# Identifying a crystal with a given mean nearest-neighbour distance among crystals that contain copper

We sought to identify which of 13 crystals that contain copper has a mean nearest-neighbour distance of 2.721 Å, to within 0.010 Å, by calculating the mean nearest-neighbour distance of one candidate at a time with PBEsol in GPAW. Below, the candidates are listed together with their previously known mean atomic mass.

| candidate | mean atomic mass (u) |
|---|---|
| In4NiCu (I422) | 96.92 |
| In2Cu2SeS3 (C2) | 66.49 |
| InCuAuPd (P3m1) | 120.44 |
| V3ZnCu3Pd (P4mm) | 64.41 |
| ZnCu2GeSe4 (Aem2) | 72.62 |
| V2CuS4 (spinel) | 41.95 |
| Ga2CuAuSe4 (I-4) | 89.48 |
| K2CuPCl6 (Fm-3m) | 38.54 |
| Al4CuPt (Cmmm) | 61.09 |
| CuPt3 (I4/mmm) | 162.20 |
| ZrCu2PbS4 (Pm) | 69.22 |
| TaAl7CuW2 (Cm) | 72.82 |
| Cu2SnSb (Cmmm) | 91.89 |

The selection relied on a trend seen in earlier results for crystals that contain copper, in which a higher mean atomic mass usually accompanies a larger mean nearest-neighbour distance. In2Cu2SeS3 was calculated first, with a mean nearest-neighbour distance of 2.350 Å. The result lies below the target. The next candidate, InCuAuPd, has a higher mean atomic mass (120.44 u) and gave 2.615 Å. To raise the value, a candidate with a higher mean atomic mass was selected. CuPt3, with 162.20 u, gave 2.720 Å. This crystal thus satisfies the target of 2.721 Å and concludes the search.